Which of 12 crystals of space group P-3m1 has a formation energy of −2.32 eV/atom, within 0.10 eV/atom? I calculate the formation energy candidate by candidate with PBE in VASP 6.6.1. I use the known mean atomic mass of each candidate, given in this table:

\begin{tabular}{lr}
\hline
candidate & mean atomic mass (u) \\
\hline
NiPdBi2 & 146 \\
Fe5CoTe6 & 92 \\
CuAu3Sn4 & 141 \\
Sm3Co2Cu2P4 & 75 \\
FeNi5 & 58 \\
LuScO3 & 54 \\
Zr4Mo2BN & 73 \\
LaSc2BiO6 & 53 \\
Rb2RuF6 & 43 \\
WMoSb2 & 131 \\
Rb2Al2Bi2O7 & 58 \\
Mn3Zn2Co6Sb & 64 \\
\hline
\end{tabular}

For crystals of space group P-3m1, earlier results show the mean atomic mass and the formation energy mostly rising together: a higher mean atomic mass, a higher formation energy. I choose the candidates with this in mind.

1. For the first candidate, FeNi5, the result is −0.01 eV/atom.
2. Too high. The next candidate has a lower mean atomic mass: Rb2RuF6 (43 u). The result is −2.34 eV/atom.

This is the crystal sought. The search is complete.